# Setting the volume per atom of Cu3AuSn4 (C2/m) by varying the biaxial strain in the (001) plane

Which biaxial strain in the (001) plane gives Cu3AuSn4 (C2/m) a volume per atom of 19.50 Å³, within 0.03 Å³? We address this with r2SCAN calculations in the unnamed code. Calculations are available only at -0.8, 0, +0.8 and +1.6 %.

Our first run uses 0 % and returns 19.68 Å³.

The current result is too high. It is known that stretching a crystal usually gives it more volume. This points to -0.8 %, which yields 19.51 Å³. At -0.8 %, we obtain 19.51 Å³. This satisfies the target of 19.50 Å³.